The target is a lattice parameter a of 5.4093 Å for TaNb2N3 (C2/m), with a tolerance of 0.0020 Å. We vary the pressure and compute each setting with PBE in VASP 6.6.1. Runs are possible only at 0, 2.5, 5 and 7.5 GPa, and the search therefore stays within this set.

The first run, at 0 GPa, gives 5.4511 Å. So far the value is too high. We know that pressure usually shortens the lattice parameters. The next run therefore uses 5 GPa and returns 5.4230 Å. A linear estimate from the last two runs places the target near 7.4 GPa. We run at 7.5 GPa, the closest setting available, and obtain 5.4096 Å. The value falls within the tolerance. We stop the search.